The task is to find the share of Te replaced by Se at which AlAgSiTe4 (I-4) has a lattice parameter a of 5.7670 Å, within 0.0200 Å. For this, calculations are made with PET-OMAD-S in UPET. Runs are restricted to a fixed set of settings, namely 0, 25, 75 and 100 %.

A value of 5.6597 Å is found in the first run, which is made at 100 %.

The first run was made at an end of the range, and the value obtained was too low. Only the settings on one side therefore remain, so 25 % is tried next. It gives 5.9511 Å.

By a linear estimate through the last two points, about 72 % would be needed. The run is therefore made at 75 %, the nearest available setting, and gives 5.7688 Å.

The result is close enough to the target, 5.7670 Å, and no further runs are needed. In total, three runs were made.